Target lattice parameter a of HfTiMo2O8 (P2/m): scan over pressure

The task was to find the pressure at which the lattice parameter a of HfTiMo2O8 (P2/m) reached 4.735 Å, within 0.003 Å. This was answered with calculations using MACE-MPA-0 in MACE. Runs could be carried out only at 0, 2.5, 5 and 7.5 GPa.

The first run, at 0 GPa, gave 4.758 Å.

The value at that point was too high. Since pressure usually shortens the lattice parameters, the next run used 5 GPa, which gave 4.717 Å.

A straight line through the last two runs reached the target at about 2.8 GPa. The nearest available setting was 2.5 GPa, which gave 4.736 Å.

The value fell within the tolerance around the target of 4.735 Å, which ended the search.